**Finding a crystal with a set ionisation energy among films that contain silicon**

Among 12 films that contain silicon, I am looking for one with an ionisation energy of 5.36 eV, within 0.08 eV. I calculate the ionisation energy one candidate at a time with PBEsol in GPAW 26.7.0.

Earlier calculations already provide the band gap of each candidate. I list these values here.

| candidate | crystal structure | film | band gap (eV) |
|---|---|---|---|
| Y2HfSiO7(010) | Cm | 13.8 Å | 3.9 |
| SiSn(0001) | P6_3/mmc | 20.7 Å, H-capped | 0.4 |
| TiSiC2(11-20) | P6_3mc | 6.4 Å | 0.8 |
| MgSiP2(110) | I-42d | 8.1 Å | 1.1 |
| SiS2(110) | I-42d | 7.6 Å | 2.3 |
| ZnSiSbAs(11-20) | – | 8 Å, As at the surface | 0.3 |
| MgSiAs2(11-20) | P3m1 | 4.0 Å | 1.3 |
| Si4Cl(111) | – | 13 Å, H-capped, Cl at the surface | 0.7 |
| SiGeO4(001) | P-42_1m | 11.1 Å | 0.9 |
| Si3GeBr(010) | – | 13 Å, H-capped, Br at the surface | 0.4 |
| Si3Ge(110) | Pmma | 4.1 Å, H-capped | 2.6 |
| ZnSiN2(100) | Pna2_1 | 7.9 Å | 2.1 |

For films that contain silicon, the ionisation energy is mostly higher where the band gap is larger, according to earlier results. This guided my choice.

Starting with ZnSiN2(100), I get 5.65 eV for the ionisation energy. The value is above the target. I therefore chose MgSiP2(110), with its smaller band gap of 1.1 eV, and got 5.40 eV. This crystal is the one that matches the target of 5.36 eV, so the search is complete.